### A search for degree of spin polarisation near the Fermi level among crystals that contain copper

Here we search 13 crystals that contain copper for a degree of spin polarisation near the Fermi level of 21.41 %, to within 4.00 %. Each candidate is calculated in turn with r2SCAN+rVV10, using VASP. Structure relaxation was done separately, with r2SCAN, ahead of the calculations reported here.

Here is the mean atomic mass of every candidate, which is known beforehand.

<table>
<tr><th>candidate</th><th>mean atomic mass (u)</th></tr>
<tr><td>Al4CoCu2Pt (Cmmm)</td><td>61</td></tr>
<tr><td>BaCuO2 (Pmma)</td><td>58</td></tr>
<tr><td>Ti2Cu5AgW2 (P4mm)</td><td>89</td></tr>
<tr><td>CoCu3 (Cu3Au type)</td><td>62</td></tr>
<tr><td>Ti2Nb2Cu5Ag (P4mm)</td><td>71</td></tr>
<tr><td>Ni2CuAg (F-43m)</td><td>72</td></tr>
<tr><td>Al2Ni2Cu3Pt3 (Pm)</td><td>95</td></tr>
<tr><td>CdCuSiGeO6 (R3)</td><td>37</td></tr>
<tr><td>Ti2Ta2Cu5Ag (P4mm)</td><td>88</td></tr>
<tr><td>Ti2Cu5AgMo2 (P4mm)</td><td>71</td></tr>
<tr><td>CuSnO3 (R32)</td><td>46</td></tr>
<tr><td>Zn2CdCuO4 (P3m1)</td><td>46</td></tr>
<tr><td>RbCuCl3 (P6_3/mmc)</td><td>51</td></tr>
</table>

The choice is guided by a trend seen earlier for crystals that contain copper: those with a higher mean atomic mass tend to have a lower degree of spin polarisation near the Fermi level. The search opens with Ti2Cu5AgMo2, and the result is 3.96 %. That is too low, so a crystal with a lower mean atomic mass is next: Al4CoCu2Pt, whose mean atomic mass is 61 u. It gives 1.78 %. Contrary to the rule of thumb, Al4CoCu2Pt moved the result away from the target. Other factors besides mean atomic mass are at work, so the search continues. Since the value falls short, we turn to RbCuCl3, with a lower mean atomic mass of 51 u. The result is 99.99 %. A straight line through the last two results puts the target at a mean atomic mass of about 59 u. Of the crystals left, BaCuO2 comes nearest, at 58 u, and gives 24.08 %. This crystal meets the target, so the search is done.